We search 10 films with (11-20) faces that contain nitrogen for an electron affinity of 4.2 eV, within 0.1 eV, calculating one candidate at a time with HSEsol in VASP. Before these calculations, we relax the crystal structures with PBE.

Previous calculations supply the band gap for all candidates, which the table shows.

```
candidate,crystal structure,film,band gap (eV)
HgSnPN(11-20),P3m1,7.9 Å,1.27
Sc2AlInN4(11-20),P3m1,6.9 Å,2.55
InN(11-20),wurtzite,5.4 Å,1.17
Al2InP2N(11-20),P3m1,3.7 Å,2.81
ScAlGaN3(11-20),P3m1,9.2 Å,2.10
BN(11-20),wurtzite,7.7 Å,5.37
ScInN2(11-20),R-3m,6.6 Å,1.25
Al2PN(11-20),P3m1,7.0 Å,2.33
AlGaPN(11-20),R3m,7.1 Å,1.76
B2PN(11-20),R3m,5.8 Å,2.02
```

Among films with (11-20) faces that contain nitrogen, a larger band gap mostly goes with a smaller electron affinity, according to earlier results. This guides our next pick.

We start with Al2PN(11-20), whose electron affinity comes out at 3.5 eV. The result falls short, so we pick HgSnPN(11-20), whose band gap is smaller at 1.27 eV. We obtain 4.5 eV. A linear estimate from the last two results points to a band gap of about 1.59 eV. We take AlGaPN(11-20), at 1.76 eV the closest remaining candidate, and obtain 4.2 eV. That value matches the target, 4.2 eV, and the search ends after three runs.